The question was at which biaxial strain in the (001) plane the density of AlGaInP3 (Imm2) reaches 3.626 g/cm³, within 0.008 g/cm³. We answered it with revPBE calculations in GPAW. Only the settings 0, +1, +2 and +3 % were available for the runs.

The first run, at +3 %, gave 3.539 g/cm³. Because stretching a crystal usually lowers its density and the last result was too low, the next setting followed directly: +2 %. Its run gave 3.573 g/cm³. Following a straight line through the last two points, the target should be reached near +0.4 %. We used 0 %, the nearest available setting, and obtained 3.646 g/cm³. The last two runs, joined by a straight line, pointed to about +0.5 %. The next run was at +1 %, the nearest available setting, and gave 3.608 g/cm³. No setting met the target. 0 % and +1 % are neighbours among the available settings and their results bracket 3.626 g/cm³, but neither was within the tolerance. The closest was +1 %, with 3.608 g/cm³. A straight line between the two results reaches the target at about +0.5 %.